Search for the share of Si replaced by Al that gives ScNbSi (Fmmm) the wanted lattice parameter c

Here the question is at what share of Si replaced by Al the lattice parameter c of ScNbSi (Fmmm) comes to 9.147 Å within 0.002 Å, and it is answered by PET-OMAD-S calculations run in UPET 0.3.1. At 0, 8.33, 12.5 and 25 %, and at no other setting, runs could be performed.

The search begins at 25 %, where the result is 9.180 Å.

The first run was made at one end of the available range, and its result was too high. Only settings on one side of it therefore remain, and the next run uses 8.33 %, which gives 9.158 Å.

The last step went in the right direction but not far enough, so the next run is at 0 %, which gives 9.147 Å.

The result meets the target of 9.147 Å within the tolerance, which ends the search.